**Zn (hcp): finding the biaxial strain in the (11-20) plane that gives a chosen mean nearest-neighbour distance**

At which biaxial strain in the (11-20) plane does the mean nearest-neighbour distance of Zn (hcp) come to 2.5773 Å, within 0.0020 Å? I answered this with PBEsol calculations in the unnamed plane-wave code. The available settings are 0, +1.5, +3 and +4.5 %. No runs are possible between or beyond these values.

The first run, at +4.5 %, gave 2.5559 Å.

The first run, made at the limit of the available settings, produced a value that was too low. All remaining candidates therefore lay on one side of it, and of these I took +1.5 %, which gave 2.5778 Å.

The value of 2.5778 Å at +1.5 % is close enough to 2.5773 Å. In total I needed two runs.